### Searching crystals that contain silicon for a chosen mean nearest-neighbour distance

Which of 10 crystals that contain silicon has a mean nearest-neighbour distance of 2.0230 Å, within 0.0300 Å? We calculate the mean nearest-neighbour distance one candidate at a time with MACE-MPA-0 in MACE. The mean atomic mass is known beforehand for every candidate, as the table shows.

```
candidate           mean atomic mass (u)
CoNiPd2Si4 (Pm)                     55.4
Ti2SiGe3 (C222)                     57.0
CoNiIrSi6 (Imm2)                    53.2
Al2SiSnO6 (R3)                      29.7
La2AlPtSi2 (Imm2)                   92.7
HfSi3Ge2C2 (Cm)                     54.0
CoIr2RuSi8 (P4mm)                   64.1
Ni8Si7Ge (Cm)                       46.2
SrSi2PbO6 (P4/mmm)                  44.7
SnSiO4 (I4_1/amd)                   35.1
```

Among crystals that contain silicon, a higher mean atomic mass mostly goes with a larger mean nearest-neighbour distance, according to earlier results. This guides our choice of candidates. The first candidate is HfSi3Ge2C2, and its mean nearest-neighbour distance comes out as 2.0594 Å. That is too high, so we take a crystal with a lower mean atomic mass: CoNiIrSi6, with 53.2 u. It gives 2.3420 Å. With CoNiIrSi6, the value moves the wrong way, which shows that the mean atomic mass is not the only factor. We keep searching. We need a lower mean atomic mass and take SnSiO4, with 35.1 u. It returns 1.7230 Å. A straight line through the last two results places the target at a mean atomic mass of about 43.9 u. Among the remaining candidates, SrSi2PbO6 comes nearest, with 44.7 u, and gives 2.0152 Å. The result satisfies the target 2.0230 Å, so the search ends here. It takes four runs.